Search for a target transverse speed of sound among crystals that contain oxygen

This section searches 14 crystals that contain oxygen for one whose transverse speed of sound is 2.30 km/s, within 0.09 km/s. Each candidate is calculated separately with PBEsol in the unnamed code. The volume per atom of each candidate, known from earlier calculations, is listed in the following table.

```
candidate           volume per atom (Å³)
La3InO (Pm-3m)                     25.19
Li2TaNbO6 (P4/m)                   11.26
LiGaO2 (P4_12_12)                  11.20
CaIn2O4 (spinel)                   14.21
Ba2AgSbO6 (I4/m)                   14.40
Sc3Ga4InO12 (C2/m)                 11.09
Lu6AlGaO12 (R-3)                   12.46
TiAl2O5 (Cmcm)                     10.16
Nb3SnPb2O9 (P-3m1)                 13.13
ZrGeO4 (C2/m)                      12.95
MgTiTa2O8 (P2)                     10.93
Ti2Pb2O5 (P4/mmm)                  13.61
Ba2CuAgO3 (Cm)                     21.27
HfZn2SnO6 (R3)                     11.44
```

Previous results for crystals that contain oxygen show volume per atom and transverse speed of sound varying in opposite directions in most cases, those with a larger volume per atom having a lower transverse speed of sound. This was used to direct the search. The first candidate is Ti2Pb2O5, with a calculated transverse speed of sound of 2.66 km/s. The result lies above the target, so Ba2AgSbO6, whose volume per atom is larger at 14.40 Å³, is calculated next. It yields 2.36 km/s. This crystal is therefore the one sought.